### Which of the crystals of three elements has the required minimum direct gap

Target: a minimum direct gap of 3.3 eV, within 0.1 eV, among 11 crystals of three elements. Candidates were calculated one by one with PBEsol in the unnamed plane-wave code. The table gives the formation energy of each candidate, taken from earlier calculations.

| candidate | structure | formation energy (eV/atom) |
|---|---|---|
| HfRhSb | half-Heusler | -0.952 |
| Lu2Si2O7 | C2/m | -3.273 |
| LaOF | half-Heusler | -3.837 |
| VGa3O7 | R3m | -2.046 |
| Al4InN5 | R-3m | -0.961 |
| Ba3B2P4 | P2_12_12_1 | -0.688 |
| MgGeO3 | R-3 | -2.222 |
| K4CdP2 | R-3m | -0.338 |
| HfNiGe | half-Heusler | -0.792 |
| Sc5InN6 | P-3m1 | -1.679 |
| KInTe2 | I4/mcm | -0.678 |

For crystals of three elements, earlier results show that a higher formation energy mostly goes with a smaller minimum direct gap. The choice of candidate follows this. We began with LaOF, which gives 4.9 eV. Too high. A higher formation energy should help, so MgGeO3 (-2.222 eV/atom) comes next, giving 4.1 eV. A straight line through the last two results puts the target at a formation energy of about -0.607 eV/atom. Of those left, KInTe2 comes nearest (-0.678 eV/atom), and it gives 1.1 eV. Linearly, the target should lie at a formation energy of about -1.810 eV/atom. The nearest remaining crystal is Sc5InN6 (-1.679 eV/atom), which gives 1.2 eV. Since the value falls short, we chose VGa3O7, with a lower formation energy of -2.046 eV/atom, and obtained 3.4 eV. This is the crystal sought, so the search ends here.